Mo (bcc): matching a target mean nearest-neighbour distance by adjusting the share of Mo replaced by Nb

For Mo (bcc), we look for the share of Mo replaced by Nb at which the mean nearest-neighbour distance comes to 2.8405 Å within 0.0060 Å. All runs use SevenNet-l3i5 and are done in SevenNet 0.13.0. Runs can be done at 0, 25, 50, 75 and 100 %, but not at any setting in between or beyond.

At 25 %, the first result is 2.7786 Å. The value is below the target, but one run alone cannot tell us which way to move. A second run at 50 % gives 2.8094 Å. A linear estimate from the last two runs points to about 75 %. We use 75 %, the nearest setting we can run, and obtain 2.8399 Å. This result is close enough, so no further runs are needed.